The target is a mean nearest-neighbour distance of 2.1049 Å ± 0.0010 Å for MgZnO2 (C2/m). The required strain along [010] under uniaxial stress is found from PBEsol runs in the unnamed plane-wave code. The accessible settings are restricted to 0, +1, +2 and +3 %.

We begin at 0 % and obtain 2.1115 Å. The opening run at an extreme setting came out too high, which leaves settings on one side only. At +2 %, the value is 2.0973 Å. The last two results, joined by a straight line, meet the target near +0.9 %. At +1 %, the closest available setting, the value is 2.1056 Å. The result lies within tolerance, so the search stops after three runs.